This entry documents a search for the strain along [001] under uniaxial stress at which AlGa2Ag3O6 (C2/m) attains a band gap of 0.957 eV (tolerance 0.004 eV), using PBEsol in VASP 6.6.1. Results exist for the settings -1, 0, +1 and +2 % only. Intermediate settings were not computed.

Starting at 0 %, the value obtained is 0.986 eV. Being too high, the result calls for a second run. With no direction known from one run, +1 % is chosen, giving 0.956 eV. As the result falls within the tolerance, the search is complete. By interpolation between runs, the setting for exactly 0.957 eV is about +0.97 %.